An ionisation energy of 5.933 eV, within 0.010 eV, was sought for ZnTe (zinc blende) by varying the thickness of a film with (110) faces. All runs were performed with HSE06 in VASP 6.6.1. The geometries were taken from an earlier relaxation with PBE. Calculations can be performed only at the following settings: 4.4, 6.6, 8.7 and 10.9 Å.

Initially, a value of 5.780 eV was obtained at 6.6 Å. As the value was too low and the direction of change was not yet known, a second run was made at 8.7 Å. It gave 5.759 eV. Reversing the direction, a run was made at 4.4 Å, which yielded 5.939 eV. The target of 5.933 eV was thus met within the tolerance, and no further runs were made.